### Matching a wanted density of states near the Fermi level within films that contain iron

The aim is to find, among 12 films that contain iron, one with a density of states near the Fermi level of 0.85 states/eV per atom to within 0.03 states/eV per atom. Each candidate is calculated in turn with PBEsol in GPAW 26.7.0. Below is the mean nearest-neighbour distance of each candidate, as obtained in earlier calculations.

| candidate | crystal structure | film | mean nearest-neighbour distance (Å) |
|---|---|---|---|
| FeNiB2(010) | Pmc2_1 | 7.8 Å | 1.9077 |
| FeNiB(110) | Fmmm | 7.1 Å | 2.0352 |
| FeCoPd(110) | I4mm | 5.8 Å | 2.4206 |
| FeGe(10-10) | P6/mmm | 11.3 Å | 2.4095 |
| FeNi(100) | P4/nmm | 7.3 Å | 2.3885 |
| FeB(001) | Pnma | 5.9 Å | 1.8939 |
| FeNiF4(010) | Cmmm | 13.4 Å | 2.0091 |
| Mn2Fe3Ni5B10(010) | – | 7 Å, Mn at the surface | 1.9224 |
| GaFe3(111) | Cu3Au type | 4.2 Å | 2.4299 |
| Fe3W(111) | Cu3Au type | 6.2 Å | 2.4966 |
| MnAl2FeGe2(100) | – | 8 Å, Fe at the surface | 2.4485 |
| FeTe2(010) | Pnnm | 6.2 Å | 2.5114 |

The choice is guided by earlier results for films that contain iron: where the mean nearest-neighbour distance is larger, the density of states near the Fermi level is mostly higher as well.

Starting with FeNiF4(010), we obtain 0.78 states/eV per atom.

The result falls short of the target. We move to a larger mean nearest-neighbour distance and take FeNiB(110) (2.0352 Å), which yields 0.84 states/eV per atom.

With this, the crystal that was looked for is found.